For LiBi (P4/mmm), I searched for the pressure that sets its Fermi velocity to 14.65 ×10⁵ m/s, within 0.10 ×10⁵ m/s, using PBE in FLEUR. The geometries were relaxed beforehand, using PBEsol. I could only run the calculations at 0, 1, 2 and 4 GPa, so the answer has to come from those settings.

At 0 GPa, the result is 13.69 ×10⁵ m/s. Because I had started at an extreme setting and fallen short, there was only one direction left to go. I moved to 2 GPa and obtained 14.42 ×10⁵ m/s. That step went the right way but not far enough, so I went further, to 4 GPa. It gives 14.97 ×10⁵ m/s. No available setting meets the target of 14.65 ×10⁵ m/s within the tolerance. It sits between the results for 2 GPa and 4 GPa, which are neighbours, and the nearer one is 2 GPa at 14.42 ×10⁵ m/s. Interpolating linearly between the two puts the target at about 2.8 GPa.